Finding the strain along [110] under uniaxial stress that gives WO3 (ReO3 type) a chosen volume per atom

Question: at which strain along [110] under uniaxial stress does the volume per atom of WO3 (ReO3 type) reach 13.734 Å³, within 0.007 Å³? Calculations with PET-OMAD-S in UPET answer it. Only the settings -3, -2, -1 and 0 % are available for runs.

At -3 % the first run gives 13.648 Å³. -1 % is chosen next, because the value is too low and stretching a crystal usually gives it more volume. It gives 13.738 Å³. This lies within the tolerance of the target, so no further run is needed. Total: two runs.